Here the biaxial strain in the (001) plane is varied until the calculated minimum direct gap of GeO2 (rutile) lies within 0.01 eV of 1.61 eV. All runs use PBE in FLEUR MaX-R8.1. A prior relaxation with PBEsol provided the crystal structures on which these calculations are based. Runs are possible only at the following settings: 0, +0.5, +1 and +1.5 %.

The search begins at +1.5 %, where the calculation gives 1.50 eV. With the starting setting at the edge of what is available and its result below the target, the search can only proceed in one direction. It moves to +0.5 %, where the calculation returns 1.57 eV.

From the last two points, a linear estimate places the target at roughly -0.07 %. The run at 0 %, the closest setting on offer, returns 1.61 eV. This result lies within the tolerance around the target of 1.61 eV, so the search stops here after three runs.